### Which of the crystals that contain bismuth has the wanted elastic constant C12

We seek, among 8 crystals that contain bismuth, a crystal with an elastic constant C12 of 42.42 GPa. A deviation of 2.00 GPa is accepted. Each candidate is calculated separately with MACE-MPA-0, using MACE 0.3.16. Earlier calculations give the formation energy for every candidate. The following table lists them.

<table>
<tr><th>candidate</th><th>formation energy (eV/atom)</th></tr>
<tr><td>Na3Bi2PS6 (P-3m1)</td><td>−0.5957</td></tr>
<tr><td>PdPtBiSb (P3m1)</td><td>−0.3901</td></tr>
<tr><td>AlBiSe3 (R3c)</td><td>−0.4992</td></tr>
<tr><td>TaPb2BiO6 (R-3)</td><td>−1.8999</td></tr>
<tr><td>K2NbBiO6 (Fm-3m)</td><td>−1.9182</td></tr>
<tr><td>Al4BiAs3O12 (R3m)</td><td>−2.1589</td></tr>
<tr><td>In2CuBiSe2 (I-4m2)</td><td>−0.2599</td></tr>
<tr><td>NiBi4 (P4/nbm)</td><td>0.0222</td></tr>
</table>

The choice is guided by a trend. For crystals that contain bismuth, those with a higher formation energy mostly show a lower elastic constant C12.

1. The starting candidate is PdPtBiSb. The value obtained is 92.39 GPa.
2. The result lies above the target. We therefore turn to a crystal with a higher formation energy: NiBi4, at 0.0222 eV/atom. Its value is 41.65 GPa.

With this result the target is met. The search ends here.